## Selecting from crystals that contain silver by minimum direct gap

Task: find which of 9 crystals that contain silver had a minimum direct gap of 0.64 eV, within 0.08 eV. The minimum direct gap was calculated with HLE17 in VASP 6.6.1, one candidate at a time. Structures used here came from an earlier relaxation with r2SCAN. The mean atomic mass of each candidate was already known:

\begin{tabular}{lr}
\hline
candidate & mean atomic mass (u) \\
\hline
In4AgAu3O8 (Imm2) & 80 \\
CdAg2GeSe4 (I-42m) & 90 \\
CdAg2SiSe4 (I-42m) & 84 \\
GaInAg2S4 (I-4) & 66 \\
AgBO2 (I-42d) & 38 \\
CdAg2SnSe4 (I-42m) & 95 \\
Al4AgAu3O8 (Imm2) & 58 \\
AgAu3Bi4O8 (Imm2) & 104 \\
Zn2AgBO4 (I-42m) & 39 \\
\hline
\end{tabular}

For crystals that contain silver, earlier results showed mean atomic mass and minimum direct gap moving in opposite directions: where the mean atomic mass was higher, the minimum direct gap was mostly smaller. The candidates were chosen accordingly.

1. Run 1 was on CdAg2SiSe4. The minimum direct gap came to 1.32 eV.
2. Result too high. Moved to a higher mean atomic mass with CdAg2SnSe4 (95 u): 0.55 eV.
3. Linear estimate from the last two results: target at a mean atomic mass of about 94 u. Closest remaining candidate was CdAg2GeSe4 (90 u). Result: 0.66 eV.

The value fell within the tolerance, so the search ended with this crystal.